Crystals of space group P4/mmm screened by mean nearest-neighbour distance

We have 10 crystals of space group P4/mmm to choose from. We want one with a mean nearest-neighbour distance of 2.1817 Å, give or take 0.0300 Å. Each candidate is calculated in turn with LDA in VASP. The table below gives the known mean atomic mass of each candidate.

| candidate | mean atomic mass (u) |
|---|---|
| Nb2VMoSi8 | 46.45 |
| TiNbC2 | 41.20 |
| Sn2Pb2TeSeS2 | 115.31 |
| TaAlSn2O6 | 54.13 |
| TiZnAu6 | 161.88 |
| HfTiGe2O6 | 46.76 |
| Al5AgWMo | 65.32 |
| NbVCo6 | 62.18 |
| LiInO | 45.92 |
| Ta2VMoSi8 | 61.12 |

Among crystals of space group P4/mmm, a higher mean atomic mass mostly goes with a larger mean nearest-neighbour distance, according to earlier results. That helps us pick the next candidate.

The first candidate is Nb2VMoSi8. Its mean nearest-neighbour distance comes out as 2.5798 Å. We are above the target. So we look for a lower mean atomic mass. TiNbC2, at 41.20 u, gives 2.1722 Å. It meets the target within the tolerance. We have found our crystal.